# Solution sheet: thickness of a hydrogen-capped film with (111) faces and the minimum direct gap of C (diamond)

For C (diamond), the minimum direct gap should be 3.02 eV, within 0.02 eV. Which thickness of a hydrogen-capped film with (111) faces gives this? PBE calculations in GPAW are used to find out. The choice of setting is limited to 4.1, 10.3, 16.5 and 22.6 Å.

Start at 22.6 Å. The result is 2.55 eV. The first run sat at an end of the range. Its value was too low. So only the settings on one side are left. We try 16.5 Å next and get 2.62 eV.

The direction was right, but the step was too short. So we go on to 10.3 Å. The result is 2.75 eV. The last step helped, but more is needed. So the next run is at 4.1 Å. It gives 3.01 eV. This is within the tolerance of the target value. We stop here after four runs.

The table below lists all runs in the order in which they were made.

| thickness (Å) | minimum direct gap (eV) |
|---|---|
| 22.6 | 2.55 |
| 16.5 | 2.62 |
| 10.3 | 2.75 |
| 4.1 | 3.01 |